Calculations with r2SCAN in VASP 6.6.1 are used to find which of 12 crystals that contain barium has a formation energy of -3.38 eV/atom, within 0.10 eV/atom. They are made for one candidate at a time. For each candidate, the volume per atom is already known from previous calculations, and the table below gathers them.

| candidate | volume per atom (Å³) |
|---|---|
| Ba3Nb2SnO9 (P-3m1) | 14.0 |
| Ba3Co (Cmmm) | 47.2 |
| Ba2LuCu3O6 (P4/mmm) | 14.6 |
| Ba3Hf2TiO9 (P-3m1) | 13.8 |
| BaBe2P2 (I4/mmm) | 18.1 |
| BaTiO3 (cubic perovskite) | 12.8 |
| BaHfSnPbO6 (P4/mmm) | 14.0 |
| BaO2 (I4/mmm) | 16.6 |
| Ba2YTaO6 (Fm-3m) | 15.2 |
| Ba2PtGe3 (P6/mmm) | 41.0 |
| BaTiTe3 (P6_3/mmc) | 32.6 |
| Ba2GaOsO6 (Fm-3m) | 12.9 |

Earlier results for crystals that contain barium show that those with a larger volume per atom mostly have a higher formation energy. This guides the choice of the next candidate. For BaHfSnPbO6, the first candidate, the calculation gives a formation energy of -2.67 eV/atom. To bring the value down, we move to a smaller volume per atom and take BaTiO3, at 12.8 Å³. The calculation gives -3.45 eV/atom. This crystal satisfies the search, which ends here after two runs.